For TaAs (I4_1md), the question was which pressure would bring the volume per atom to 16.454 Å³, within 0.050 Å³. Runs with PBEsol in VASP were made to settle it. The available settings were 0, 4, 8 and 12 GPa, and no calculations were made between or beyond them.

We began at 0 GPa and obtained 17.083 Å³. Given a value that was too high, and given that pressure lowers the volume per atom, the search moved to 4 GPa. The calculation returned 16.737 Å³. A straight line through the last two runs reached the target at about 7.3 GPa. The nearest available setting was 8 GPa, which gave 16.428 Å³. The value was within the tolerance of the target, which ended the search.